## A prescribed band gap for Sc3AlGa2N6 (Cm) and the pressure required to reach it

For Sc3AlGa2N6 (Cm), the pressure is sought at which the band gap amounts to 2.226 eV, with a tolerance of 0.020 eV. Calculations with r2SCAN+D3(BJ) in the unnamed code serve to find it. Prior to these calculations, the structures had been relaxed with r2SCAN. The settings open to calculation are restricted to 0, 4, 8, 12 and 16 GPa.

The search is begun at 0 GPa, where 2.630 eV is obtained. A value that is too high was obtained in the first run, which used the end point of the range of settings. The remaining settings all lie on one side of it, and 8 GPa is taken next. It gives 2.407 eV.

A straight line drawn through the last two points meets the target at about 14.5 GPa. The next run is carried out at the nearest available setting, 16 GPa, with the result 2.237 eV. This value lies within the tolerance of the target, so the search is concluded after three runs.